We sought, among 16 crystals that contain oxygen, a crystal with a longitudinal speed of sound of 10.488 km/s to within 0.100 km/s. Candidates were calculated one after another with PBE using the unnamed plane-wave code. The following table gives the volume per atom of the candidates, taken from earlier calculations.

```
candidate          structure  volume per atom (Å³)
ZnCdGeSnO6                R3                 12.69
GeO2                P4_12_12                 15.81
ScZn2Ga3O8              R-3m                 11.13
YAlO3       cubic perovskite                 10.24
Al2O3                   R-3c                  8.76
Ti2AlCuO6                 R3                 10.05
MnCoO3                   R-3                  9.57
BaSrZrTiO6             F-43m                 13.65
NaLiCu2O4                P-1                 11.06
Zr3HfO8                 Immm                 13.01
MnNiO3                   R-3                  9.45
Ba2GaSbO6             P4/mmm                 13.76
MgZr4ZnO10              Amm2                 13.83
Ca2TiSnO6               Pmm2                 13.08
ZrHf3O8                 P2/m                 12.91
KLaHf2O6               Fm-3m                 14.20
```

Earlier results establish a tendency within crystals that contain oxygen: those with a larger volume per atom mostly have a lower longitudinal speed of sound. The candidates were chosen with this in mind.

For YAlO3, the first candidate, the calculation yields 8.479 km/s.

Since the result is too low, Al2O3, whose volume per atom is smaller at 8.76 Å³, was calculated next, giving 10.479 km/s.

The result lies within the tolerance, and this crystal is therefore the one sought.